Finding the biaxial strain in the (0001) plane that gives Sr2CaO3 (P-3m1) a chosen volume per atom

For Sr2CaO3 (P-3m1), we look for the biaxial strain in the (0001) plane at which the volume per atom equals 16.419 Å³ within 0.060 Å³. Each run uses PBE in VASP. The calculations cover only the settings -2.4, -1.2, 0, +1.2 and +2.4 %.

At +2.4 %, the starting point, the calculation yields 17.000 Å³.

The value so far is too high. Since stretching a crystal usually gives it more volume, the next run moves to 0 %, which gives 16.447 Å³.

That meets the target: at 0 % the value is 16.447 Å³, after two runs.